A survey of films that contain indium for a chosen ionisation energy

We seek, among 12 films that contain indium, a crystal whose ionisation energy equals 5.45 eV to within 0.03 eV, calculating the ionisation energy of each candidate in turn with VASP using r2SCAN. The structures had been optimised beforehand with PBE, a different method from that of the present calculations.

As a starting point, the band gap of every candidate is available from earlier calculations, and these values are given in the following table.

```
candidate           crystal structure    film  band gap (eV)
AlGa2In3N6(10-10)                P31m  15.2 Å           0.99
Al4InSb5(11-20)                   R3m   8.9 Å           1.03
InN(11-20)                   wurtzite   9.0 Å           0.58
Al2Ga2InSb5(11-20)                R3m   6.7 Å           0.31
In3SbAsN(11-20)                  P3m1   8.3 Å           0.39
AlIn2As3(100)                   I-4m2   8.5 Å           1.33
In5As3P2(11-20)                   R3m   6.5 Å           0.85
AlIn2AsP2(010)                   Imm2  12.4 Å           1.58
InSb(110)                 zinc blende  11.7 Å           0.77
AlIn4As4P(11-20)                  R3m   8.6 Å           1.35
GaIn2Sb2As(010)                  Imm2  13.5 Å           0.18
GaInAsN(11-20)                   P3m1   5.6 Å           0.37
```

Among films that contain indium, earlier results indicate that a larger band gap mostly goes together with a higher ionisation energy, which served as a guide in selecting the next candidate.

1. The first calculation, for GaInAsN(11-20), returns 5.00 eV.
2. Since the target is undershot, the next candidate is Al4InSb5(11-20), whose band gap is larger at 1.03 eV, and it returns 5.04 eV.
3. The value lies below the target, which points to a candidate whose band gap is larger. For AlIn2AsP2(010), with 1.58 eV, the result is 5.42 eV.

The crystal thus satisfies the requirement, and the search concluded after three runs.